### A search for a target uniaxial stress of Hf3TiO8 (I-42m) by adjusting the strain along [110] under uniaxial stress

The question here is which strain along [110] under uniaxial stress brings the uniaxial stress of Hf3TiO8 (I-42m) to −0.61 GPa within 0.20 GPa. It is answered with PET-MAD-S 1.6 calculations in UPET. At settings other than -2.4, -1.2, +1.2 and +2.4 %, no runs could be done.

The search begins at +2.4 %, and the result there is 1.42 GPa. Up to this point the value was too high. It is known that more stretching needs more tensile stress, so the search moved to −1.2 % and obtained −0.68 GPa. The result lies close enough to −0.61 GPa to count as a match, and the search stopped here. An interpolation between the runs gives about −1.08 % as the setting for exactly −0.61 GPa.